What share of Sr replaced by Ca gives Sr2ZnWO6 (P2_1/c) the density we want?

The aim is to find the share of Sr replaced by Ca that gives Sr2ZnWO6 (P2_1/c) a density of 6.3 g/cm³, within 0.1 g/cm³. This is worked out with a series of calculations using vdW-DF-C09 in SIESTA 5.4.2. The choice is limited to the settings that can actually be calculated, namely 0, 25, 50, 75 and 100 %.

A first calculation at 0 % yields 7.0 g/cm³. The opening run sat at one end of the range of settings, and its value was too high. With only one direction left to explore, we move to 50 %, which produces 6.5 g/cm³.

A straight line through the last two runs reaches the target at about 70 %. The nearest available setting is 75 %, which gives 6.3 g/cm³. This meets the target of 6.3 g/cm³ within the tolerance, so no further runs are needed. In all, the search took three runs.